Searching among crystals that contain aluminium for a particular density

Among 8 crystals that contain aluminium, I looked for a density of 9.573 g/cm³ to within 0.200 g/cm³, calculating one candidate at a time with PBE in VASP 6.6.1.

Here is the mean atomic mass of each candidate, known in advance:

| candidate | mean atomic mass (u) |
|---|---|
| KLu2Al3 (P6/mmm) | 78.3 |
| Al3GaIr (P3m1) | 68.6 |
| Al3Pt2 (P-3m1) | 94.2 |
| AlO2 (P1) | 19.7 |
| PrAl3Mo2 (P222_1) | 69.0 |
| AlC (Cmmm) | 19.5 |
| Ca2AlO (P4/mmm) | 30.8 |
| Zr2AlN3 (P6/mmm) | 41.9 |

Earlier results offer a useful hint for crystals that contain aluminium. Those with a higher mean atomic mass mostly also have a higher density, so I chose with that in mind.

I began with Ca2AlO and got 1.929 g/cm³. Falling short of the target, I turned to a crystal with a higher mean atomic mass, KLu2Al3 at 78.3 u. It gives 4.708 g/cm³. Since the value is too low, I chose Al3Pt2, with a mean atomic mass of 94.2 u, which is higher. The result is 9.605 g/cm³. This crystal fits the target of 9.573 g/cm³, and I stopped there after three runs.